Here the biaxial strain in the (0001) plane serves as the setting to be tuned. The goal is an in-plane stress of 2.951 GPa for WMo3S8 (P-6m2), within 0.300 GPa, as calculated with PBE+D3(BJ) in VASP. Runs could be carried out at -1, -0.5, +0.5 and +1 % and at no other setting.

The search begins at −1 %, which gives −2.998 GPa. The value obtained so far was too low. It is known that more stretching needs more tensile stress. The next run therefore used +0.5 %, on the side this points to. It gave 1.418 GPa. Drawing a straight line through the last two points places the target near +1.02 %. At +1 %, the nearest setting, the result is 2.786 GPa. The result meets the target of 2.951 GPa within the tolerance. No further run is needed, and the search ends after three runs.